# Tuning the density of SnSeS (P6_3mc) through the biaxial strain in the (0001) plane

For SnSeS (P6_3mc), the aim is a density of 5.25 g/cm³, within 0.01 g/cm³, and the quantity to be varied is the biaxial strain in the (0001) plane. The calculations were carried out at the PBE+D3(BJ) level in GPAW. Calculations are, however, available only at -0.8, 0, +0.8 and +1.6 %, so the answer must be drawn from these settings alone.

The calculation at 0 % returns 5.33 g/cm³.

+1.6 % is the setting taken next. The reasoning is straightforward: the value is at present too high, and stretching a crystal usually lowers its density. At +1.6 % the calculation gives 5.25 g/cm³. This falls within the tolerance, and the search concludes after two runs.